**Ga2O3 (Pbcn): band gap against biaxial strain in the (001) plane**

For Ga2O3 (Pbcn), the band gap should be 2.667 eV, within 0.030 eV. Which biaxial strain in the (001) plane gives this? PBEsol calculations in Quantum ESPRESSO are used to find out. Runs are possible only at -2.4, -1.2, 0, +1.2 and +2.4 %.

The calculation at 0 % comes first. It gives 2.440 eV. The value is below the target. The direction is not yet known. A second run at +2.4 % gives 1.987 eV. A straight line through the last two runs reaches the target at about -1.2 %. The nearest available setting is -1.2 %. It gives 2.560 eV. From the last two runs, a straight line puts the target at about -1.9 %. The nearest setting is -2.4 %. There we get 2.663 eV. 2.663 eV at -2.4 % meets the target. Done after four runs.

The runs are collected in the following table, in the order they were made.

| strain (%) | band gap (eV) |
|---|---|
| 0 | 2.440 |
| 2.4 | 1.987 |
| -1.2 | 2.560 |
| -2.4 | 2.663 |